**Finding the share of Se replaced by S that gives PdSe2 (Pa-3) a chosen volume per atom**

The aim is to find the share of Se replaced by S for which PdSe2 (Pa-3) has a volume per atom of 18.01 Å³, with a tolerance of 0.20 Å³. Each run is a calculation with PET-OMat-S in UPET. Calculations are available only at the following settings: 0, 12.5, 62.5, 87.5 and 100 %.

The search begins with a run at 0 %. The result is 20.65 Å³.

The first run was made at an extreme setting, and the result was above the target. Only one side of the range is left to try. With 62.5 % the value is 18.73 Å³.

A linear estimate from the last two runs puts the target near 86 %. We use the closest available setting, 87.5 %, and get 17.96 Å³.

With 17.96 Å³ at 87.5 %, the target of 18.01 Å³ is met, after three runs.